## Which of the crystals that contain zinc has the wanted minimum direct gap?

We have 10 crystals that contain zinc. We look for one with a minimum direct gap of 0.49 eV, within 0.04 eV. Each candidate is calculated separately with LDA, using CP2K 2026.2. The crystal structures were relaxed beforehand with PBE+D3(BJ). We start from the mean atomic mass, which is known for all candidates:

| candidate | mean atomic mass (u) |
|---|---|
| ZnCdSn2O4 (P4mm) | 60 |
| ZnSn3O4 (Pmm2) | 61 |
| MgZnSn2O4 (P4/nmm) | 49 |
| ZnGa2S4 (R-3m) | 48 |
| MgZnSn2O4 (P4mm) | 49 |
| ZnSnO2 (Pm) | 54 |
| ZnCd3Se4 (I-42m) | 90 |
| MgZnCl4 (C2/m) | 39 |
| ZnSnO2 (P2_1/m) | 54 |
| Zn2CdSn3O6 (P4mm) | 58 |

What do earlier results tell us? For crystals that contain zinc, the minimum direct gap is mostly smaller when the mean atomic mass is higher. We pick candidates with this in mind.

1. The first candidate is MgZnSn2O4 (P4/nmm). Its minimum direct gap comes out as 1.55 eV.
2. The result lies above the target. So we turn to ZnSn3O4, which has a higher mean atomic mass of 61 u. Its value is 1.76 eV.
3. For ZnSn3O4 the value moved the wrong way. The rule of thumb fails here. The mean atomic mass alone does not decide the result. We continue. We are too high. A crystal with a higher mean atomic mass should help. ZnCd3Se4 has 90 u and gives 0.51 eV.

This matches the target of 0.49 eV, so this crystal is the answer.